Selecting among films with (010) faces that contain silicon by work function

We seek, among 11 films with (010) faces that contain silicon, a crystal whose work function is 4.9 eV, to within 0.1 eV. Candidates are calculated one after another with PBEsol in Quantum ESPRESSO 7.5. Earlier calculations give the mean nearest-neighbour distance of every candidate. These values are collected in the following table.

| candidate | crystal structure | film | mean nearest-neighbour distance (Å) |
|---|---|---|---|
| Pt2SiGe(010) | Pmc2_1 | 18.1 Å | 2.4147 |
| PtIrSi2(010) | P2_1/m | 7.1 Å | 2.3425 |
| TiWSi2(010) | – | 8 Å, W at the surface | 2.6176 |
| WMoSi3Ge(010) | Amm2 | 6.8 Å | 2.5412 |
| Pd2SiGe(010) | Pmc2_1 | 18.5 Å | 2.4417 |
| TiIrSi2(010) | – | 9 Å, Si at the surface | 2.3850 |
| TiNbSi4(010) | Amm2 | 3.5 Å | 2.4616 |
| ZrTiSi2(010) | Pmc2_1 | 15.4 Å | 2.5120 |
| TiTaSi4(010) | Amm2 | 3.5 Å | 2.4696 |
| WSiC2(010) | Pmn2_1 | 6.6 Å | 1.8996 |
| Ti2Pt2Si3Ge(010) | – | 11 Å, Ge at the surface | 2.5098 |

Among films with (010) faces that contain silicon, a larger mean nearest-neighbour distance has in earlier results mostly gone together with a smaller work function. The search draws on this tendency. The first candidate is Pd2SiGe(010). Its work function comes out as 4.4 eV. The next candidate, PtIrSi2(010), has a smaller mean nearest-neighbour distance of 2.3425 Å, since the last result was too low. It gives 4.9 eV. This lies within the tolerance. This crystal is the one that was sought.